**Adjustment of pressure to reach a specified density for TaNbC2 (R-3m)**

The pressure at which the density of TaNbC2 (R-3m) reaches 11.14 g/cm³, within 0.01 g/cm³, is determined from r2SCAN calculations performed with the unnamed code. The search was confined to the discrete settings 0, 1.5, 3 and 6 GPa.

An initial run at 0 GPa yields 11.06 g/cm³.

The current value was too low. Given that pressure raises the density, a run at 1.5 GPa was carried out, and 11.11 g/cm³ was found.

The target is estimated at roughly 2.4 GPa by a straight line through the last two points. The calculation is performed at the nearest available setting, 3 GPa, giving 11.16 g/cm³.

No setting meets the tolerance. The neighbouring settings 1.5 GPa and 3 GPa give results either side of the target of 11.14 g/cm³, but neither lies close enough. The nearer is 3 GPa, with 11.16 g/cm³, and a straight line between the two results reaches 11.14 g/cm³ at about 2.4 GPa.